The task is to pick out, from 11 crystals of space group P2 that contain chlorine, a crystal whose band gap is 1.477 eV within 0.060 eV. Each candidate is calculated in turn with PBE, using CP2K. I should mention that the geometries were relaxed with PBE+D3(BJ) before these calculations were done.

Here are the candidates with their mean atomic masses, which are known in advance:

\begin{tabular}{lr}
\hline
candidate & mean atomic mass (u) \\
\hline
HfTiCl8 & 51.0 \\
TaInCl8 & 57.9 \\
ScNbCl8 & 42.1 \\
ZrHfBr4Cl4 & 73.1 \\
NbBiCl8 & 58.5 \\
NbSbCl8 & 49.8 \\
HfSnCl8 & 58.1 \\
ScTaCl8 & 51.0 \\
ScVCl8 & 37.9 \\
ZrHfCl8 & 55.3 \\
TaGaCl8 & 53.4 \\
\hline
\end{tabular}

Earlier results for crystals of space group P2 that contain chlorine show that those with a higher mean atomic mass mostly have a larger band gap, so I used that to guide the choice. The first calculation, for TaInCl8, gave 2.551 eV. Since the result is above the target, I moved to a lower mean atomic mass and took NbSbCl8 (49.8 u), which gave 1.470 eV. Since that is close enough to 1.477 eV, this crystal is the one the search was meant to find, and the search ends after two runs.